The exercise asked at which pressure the lattice parameter c of Mn3Ni7PdPt (Pmmm) reached 10.34 Å, within 0.01 Å. Calculations with SOGGA in VASP 6.6.1 were used to answer it. Calculations were limited to the settings 0, 1.5, 3 and 6 GPa.

The first run, at 0 GPa, gave 10.46 Å.

The result so far was too high. Since pressure usually shortens the lattice parameters, the next run used 1.5 GPa, which gave 10.43 Å.

Treating the last two results as lying on a straight line gave an estimate of about 6.0 GPa, so the next run was made at 6 GPa, yielding 10.35 Å.

This was within the tolerance of the target, and the search ended after three runs.